At which share of Zn replaced by Mg does the maximum zone-centre vibration frequency of ZnSe (zinc blende) reach 198.3 cm⁻¹, within 5.0 cm⁻¹? To answer this I ran calculations with PBE in VASP 6.6.1. Please keep in mind that the runs are restricted to 0, 25, 50, 75 and 100 %.

The first run, at 25 %, gave 286.3 cm⁻¹. This value is too high. As one run does not show which way to go, I tried 75 % next, which gave 298.0 cm⁻¹. That moved away from the target, so I turned to 0 %, on the other side, which gave 198.9 cm⁻¹. As this is within the tolerance, no further runs were needed. The search took three runs in total.